Calculations with r2SCAN, run in VASP 6.6.1, were set up to find the biaxial strain in the (0001) plane at which the strain normal to the plane of Zr5C2N3 (R-3m) reached -0.92 %, give or take 0.20 %. Only a fixed set of settings was available for the simulations: -3, -1.5, +1.5 and +3 %.

At -3 %, the starting point, the result was 1.92 %. With the current value too high, the search drew on a basic fact: a crystal that is stretched in a plane usually gets thinner across it. Following it, the next run was made at +1.5 % and gave -0.88 %. With that, the target of -0.92 % was met, and the search stopped.